The task is to find the biaxial strain in its plane at which ReMoSe4 (single layer) has a film height of 3.61 Å, within 0.01 Å. Calculations with PBEsol, run in GPAW 26.7.0, provide the answer. The available runs cover -1.5, -0.75, 0, +0.75 and +1.5 % and nothing in between.

At 0 %, the first calculation yields 3.58 Å. That is too low, and a single run does not show which way to go, so a second run follows at +0.75 %. It gives 3.56 Å. Since the result moved away from the target, the next run is at −0.75 %, on the opposite side. It returns 3.61 Å. This result falls inside the tolerance, and the search stops here.

For reference, the runs appear below in the sequence in which they were made.

```
strain (%)  height (Å)
0                 3.58
0.75              3.56
−0.75             3.61
```